We want the volume per atom of Lu2Ti2O7 (Fd-3m) to come to 10.93 Å³, give or take 0.02 Å³, by changing the biaxial strain in the (001) plane. Each run is a calculation with PBEsol in VASP 6.6.1. Only the following settings are available for runs: -3, -2, -1 and 0 %.

At 0 %, the starting point, the result is 11.09 Å³. Because stretching a crystal usually gives it more volume, a result that is too high points toward -2 %. Running at -2 %, we obtain 10.79 Å³. Drawing a straight line through the last two results, we expect the target near -1.1 %. We run at -1 %, the closest setting available, and obtain 10.94 Å³. We have reached the target of 10.93 Å³ within the tolerance, which ends the search.